**Finding a target Young's modulus among crystals of four elements**

We search 13 crystals of four elements for a Young's modulus of 50 GPa within 7 GPa, running GFN1-xTB in tblite for one candidate after another. Previous calculations provide the mean nearest-neighbour distance of every candidate, as listed below.

```
candidate,structure,mean nearest-neighbour distance (Å)
B5SbAs2P2,Imm2,2.030
Al2GaIn2P5,R3m,2.433
Al5GaAs3P3,P3m1,2.395
Al7Ga2As6P3,Cm,2.400
AlB5As2P4,Cm,2.032
GaIn4AsP4,R3m,2.531
Zr4CuAuSe8,F-43m,2.575
AlGa2AsP2,I-4m2,2.428
AlGa5SbAs5,P3m1,2.491
Ga4SbAsP2,Cm,2.466
AlGa2In2P5,C2,2.433
Al2GaBAs4,P-42m,2.257
Al2GaAsP2,Cm,2.397
```

In earlier results for crystals of four elements, the Young's modulus is mostly lower where the mean nearest-neighbour distance is larger. The search relies on this within these crystals. The search begins with B5SbAs2P2, whose Young's modulus is 280 GPa. Above the target, so the search turns to a larger mean nearest-neighbour distance. Zr4CuAuSe8, at 2.575 Å, yields 50 GPa. This crystal meets the target of 50 GPa within tolerance, so the search stops.